## Films that contain chlorine: looking for a given ionisation energy

The task is to find which of 9 films that contain chlorine has an ionisation energy of 6.123 eV, within 0.030 eV. We calculate the ionisation energy for one candidate at a time with PBEsol in GPAW.

The table below lists the band gap of each candidate, taken from earlier calculations.

| candidate | crystal structure | film | band gap (eV) |
|---|---|---|---|
| CaCl2(110) | fluorite | 9.4 Å | 4.6 |
| KClO3(010) | – | 8 Å, O at the surface | 5.0 |
| Rb2CdCl4(100) | I4/mmm | 7.8 Å | 3.1 |
| KTlCl2(10-10) | P-3m1 | 7.5 Å | 3.7 |
| Cd4SbPCl2(11-20) | – | 9 Å, Sb at the surface | 0.7 |
| CsRbCl2(110) | P4/mmm | 13.5 Å | 4.6 |
| KNa2Cl3(010) | Immm | 14.8 Å | 4.9 |
| CsSrCl3(110) | Cmcm | 4.1 Å | 4.2 |
| RbKCl2(11-20) | R-3m | 4.5 Å | 4.6 |

Within films that contain chlorine, earlier results link the two properties. Crystals with a larger band gap mostly have a higher ionisation energy, and we pick the next candidate with this in mind.

We start with CsSrCl3(110), which gives 6.443 eV. To bring the result down, we choose Rb2CdCl4(100), whose band gap of 3.1 eV is smaller. Its result is 6.039 eV. A straight line through the last two results puts the target at a band gap of about 3.3 eV. Among the remaining candidates, KTlCl2(10-10) comes nearest (3.7 eV), and it gives 6.106 eV. This is the crystal we were looking for, so the search stops here.